# SiSn (P-3m1): setting the mean nearest-neighbour distance by strain along [11-20] under uniaxial stress

Using VASP 6.6.1 with SG4, we look for the strain along [11-20] under uniaxial stress at which the mean nearest-neighbour distance of SiSn (P-3m1) comes to 2.5107 Å, to within 0.0007 Å. At settings other than -2, -1, 0, +1 and +2 %, no runs can be done.

A first calculation at 0 % returns 2.5226 Å. Next is -2 %, chosen because stretching a crystal usually moves its atoms apart and the value so far is too high. It gives 2.5104 Å. This falls within the tolerance, so the search for 2.5107 Å ends with two runs. Exactly 2.5107 Å would correspond, by interpolation, to about -1.95 %.